We sought the biaxial strain in its plane at which LaBiS2O (single layer) had a mean nearest-neighbour distance of 2.5087 Å, within 0.0008 Å, and answered the question with PET-MAD-S 1.6+D3(BJ) in UPET. Calculations could be performed at 0, +1, +2 and +3 %, and at these settings alone.

The search began at 0 %, where the value came out at 2.5029 Å. So far the result had been too low. It is known that stretching a crystal usually moves its atoms apart. The search therefore moved to +1 %, and this gave 2.5084 Å. The result was therefore close enough to the target of 2.5087 Å, and no further runs were made.